Density of BaSnO3 (cubic perovskite) as a function of strain along [110] under uniaxial stress

We search for the strain along [110] under uniaxial stress that brings the density of BaSnO3 (cubic perovskite) to 6.894 g/cm³. The tolerance is 0.006 g/cm³. All runs use PET-OMat-S in UPET 0.3.1. The settings available for runs are -1.5, -0.75, 0, +0.75 and +1.5 %, and no others.

We start at 0 %. The result is 6.868 g/cm³. The value so far is too low. We know that stretching a crystal usually lowers its density. This points to -0.75 % as the next setting. It gives 6.896 g/cm³.

This result meets the target. The search stops after two runs. Exactly 6.894 g/cm³ would fall at about -0.696 %, interpolated between the runs.